# Screening crystals that contain cadmium for a target effective electron mass

Among 8 crystals that contain cadmium, the aim is an effective electron mass of 0.203 mₑ within 0.020 mₑ. Candidates are calculated one after another with PBEsol in VASP 6.6.1. Before these calculations, all structures had been relaxed with PBE. Earlier calculations give the following values of minimum direct gap for the candidates.

| candidate | structure | minimum direct gap (eV) |
|---|---|---|
| K6CdCl8 | Fm-3m | 4.041 |
| Cd3TeSeS | Imm2 | 0.318 |
| Li2CdSiTe4 | I-4 | 1.687 |
| Cd3Br4F2 | I4/mmm | 1.568 |
| CdPbS2 | P3m1 | 1.791 |
| ZrTa2CdO8 | Cm | 3.274 |
| AlInCdO4 | R3m | 0.996 |
| MgZnCdO3 | P3m1 | 0.444 |

For crystals that contain cadmium, earlier results point to a trend: a larger minimum direct gap mostly comes with a larger effective electron mass. The choice of candidates follows it.

First comes MgZnCdO3, whose effective electron mass comes out as 0.130 mₑ. Since the result is too low, the next candidate has a larger minimum direct gap. Cd3Br4F2, with 1.568 eV, gives 0.256 mₑ. The last two results, joined by a straight line, point to a minimum direct gap of about 1.095 eV. Taking AlInCdO4 (0.996 eV), the closest remaining, gives 0.205 mₑ. With this crystal found, the search is complete after three runs.